Finding a crystal with the right minimum direct gap among crystals that contain aluminium

We want to find, among 12 crystals that contain aluminium, a crystal with a minimum direct gap of 2.10 eV, allowing 0.09 eV either way. The minimum direct gap is calculated for one candidate after another with optB88-vdW in SIESTA. Here is the volume per atom for each candidate, as found in earlier calculations.

| candidate | structure | volume per atom (Å³) |
|---|---|---|
| AlIO | Pmmn | 19.998 |
| AlN | wurtzite | 10.730 |
| LaYAl2O6 | P-3m1 | 12.956 |
| Al2GaAs3 | P3m1 | 23.994 |
| Zn2AlPN4 | I-4 | 10.712 |
| AlAg2BS4 | I-4 | 19.291 |
| Ga3AlN4 | Cm | 11.585 |
| Al2GaAsP2 | P3m1 | 22.169 |
| AlGa2N3 | P3m1 | 11.489 |
| AlBP2 | R3m | 16.649 |
| AlAs | zinc blende | 23.920 |
| YAlN2 | P3m1 | 14.469 |

A useful pattern from earlier results: among crystals that contain aluminium, a larger volume per atom mostly comes with a smaller minimum direct gap. We will use this as a guide.

The first candidate is Al2GaAsP2, and its minimum direct gap comes out as 1.46 eV. We are below the target, so we go to AlAg2BS4, whose volume per atom of 19.291 Å³ is smaller. This gives 2.23 eV. If the volume per atom and the result were linked by a straight line, the target would sit at about 19.777 Å³. We choose AlIO, whose volume per atom of 19.998 Å³ is closest, and get 2.06 eV. This is within the tolerance of the target, so this crystal is the one we were looking for.